## Identification among crystals that contain zinc of a crystal with a given effective electron mass

The aim is to identify, among 11 crystals that contain zinc, one whose effective electron mass equals 0.312 mₑ within 0.010 mₑ. Each candidate is calculated separately in VASP 6.6.1 using PBEsol. Earlier calculations provide the minimum direct gap for every candidate, as given in the following table.

```
candidate     structure  minimum direct gap (eV)
Cs3ZnCl5         I4/mcm                     4.38
Ba2ZnO3            C2/c                     2.90
CaZnO2             Pmmn                     2.87
Mg2Zn3CdO6         P31m                     1.19
ZnS                P3m1                     2.11
CaZn2AsP           P3m1                     0.66
MgZn4CdO6          P3m1                     0.30
ZnAlAsS             R3m                     1.16
ZnF2             rutile                     3.37
ZnCd3Se4           P3m1                     0.55
ZnAg2HgAs2S6         P1                     1.48
```

In earlier results for crystals that contain zinc, those with a larger minimum direct gap have, for the most part, a larger effective electron mass. The selection of candidates takes this into account.

ZnAg2HgAs2S6 is taken as the starting candidate, and its effective electron mass is found to be 0.574 mₑ.

Too high, so MgZn4CdO6 is tried next, with a smaller minimum direct gap of 0.30 eV. Its result is 0.142 mₑ.

Linear estimation from the two latest results points to a minimum direct gap near 0.76 eV. The remaining candidate closest to this is CaZn2AsP (0.66 eV), for which the result is 0.306 mₑ.

This is close enough to the target of 0.312 mₑ, and the search concludes with this crystal after three runs.